For HfSe2 (P4_2/nmc), the pressure is sought at which the mean nearest-neighbour distance equals 2.6590 Å to within 0.0006 Å. The runs are done with PBE in VASP. Runs are available only at 0, 0.5, 1, 1.5 and 2 GPa.

Starting at 0 GPa gives a value of 2.6710 Å. It is known that pressure usually brings the atoms closer together. The value so far being too high, 0.5 GPa was chosen next and gave 2.6680 Å.

A linear estimate points to roughly 2.00 GPa, so the next run is at the nearest setting, 2 GPa. It gives 2.6591 Å. The target of 2.6590 Å is met within the tolerance, and the search is complete.